At which pressure does the mean nearest-neighbour distance of Be3AlBi2P (P-6m2) come to 2.2993 Å, within 0.0040 Å? This was determined from SevenNet-0 calculations in SevenNet 0.13.0. Within this study, runs can be made at 0, 2, 4 and 8 GPa and at no other setting.

We started at 0 GPa, which gives 2.3676 Å. At this stage the result was too high. It is known that pressure usually brings the atoms closer together, so 4 GPa was chosen next, giving 2.3284 Å.

The linear estimate from the last two runs is about 7.0 GPa. Choosing the nearest setting, 8 GPa, gives 2.2967 Å. The result agrees with the target of 2.2993 Å within the tolerance, so the search stopped here.

For completeness, the table below gives every run described above in chronological order.

\begin{tabular}{lr}
\hline
pressure (GPa) & mean nearest-neighbour distance (Å) \\
\hline
0 & 2.3676 \\
4 & 2.3284 \\
8 & 2.2967 \\
\hline
\end{tabular}